For LiNbO3 (R-3c), we look for the biaxial strain in the (0001) plane that brings the mean nearest-neighbour distance to 1.957 Å, within 0.008 Å. The runs are done with PBEsol in VASP 6.6.1. Runs can only be done at -3, -1.5, 0, +1.5 and +3 %. Nothing in between is available.

We start at +3 % and obtain 2.008 Å. The value so far is too high. Since stretching a crystal usually moves its atoms apart, the next run moves to 0 %, which gives 1.972 Å.

The linear estimate from the last two runs puts the target near −1.2 %. We run at −1.5 %, the closest setting, and obtain 1.932 Å. The target lies between the results for −1.5 % and 0 %, two neighbouring settings, but neither result is within the tolerance. The closest is 0 %, with 1.972 Å. A straight line between the two results reaches 1.957 Å at about −0.6 %.